Tuning GaAlAs2 (P-4m2) to a target volume per atom by way of the biaxial strain in the (001) plane

This search looks for the biaxial strain in the (001) plane that brings the volume per atom of GaAlAs2 (P-4m2) to 24.2 Å³, within 0.1 Å³, using PBE in VASP. Runs are possible only at -2, -1, 0, +1 and +2 %.

First run at 0 % gives 23.6 Å³.
Current result too low, and stretching a crystal usually gives it more volume, so the search moves to +1 %. Result: 23.9 Å³.
A straight line through the last two runs reaches the target at about +2.0 %. The nearest available setting is +2 %, which gives 24.2 Å³.
This is within the tolerance, so the search ends.

Full run list, in order:

\begin{tabular}{lr}
\hline
strain (\%) & volume per atom (Å³) \\
\hline
0 & 23.6 \\
1 & 23.9 \\
2 & 24.2 \\
\hline
\end{tabular}